The search covers 12 crystals that contain boron. Sought: a formation energy of -0.54 eV/atom within 0.05 eV/atom, calculated with PBEsol in VASP 6.6.1, one candidate per run. Earlier calculations give the following volume per atom for the candidates.

```
candidate	structure	volume per atom (Å³)
ThWB4	Cmmm	11.16
YAl3B2N6	Cm	10.57
Cr3GaB4	Pmmm	8.54
InB4Sb5	R3m	20.81
AlGa4B3As4N4	P3m1	13.66
Y2GaBSb4	Pm	26.19
B2SbAs	P-4m2	15.72
Hf2TiB6	R-3m	9.33
FeCo2NiB4	Pm	7.60
BaTiB2O6	R-3	11.98
MgNi3B	Pm-3m	11.16
ScRuB	P-62m	12.55
```

Guide for the search: in crystals that contain boron, earlier results pair a larger volume per atom mostly with a higher formation energy.

Starting with BaTiB2O6, the formation energy comes out as -2.89 eV/atom. Since the value is below the target, InB4Sb5 follows, with its larger volume per atom of 20.81 Å³. It gives 0.40 eV/atom. A smaller volume per atom should lower the result. Candidate B2SbAs (15.72 Å³) gives 0.23 eV/atom. The result is too high. The next candidate is ScRuB, with a smaller volume per atom of 12.55 Å³. It gives -0.54 eV/atom. That matches the target within tolerance. The search ends with this crystal.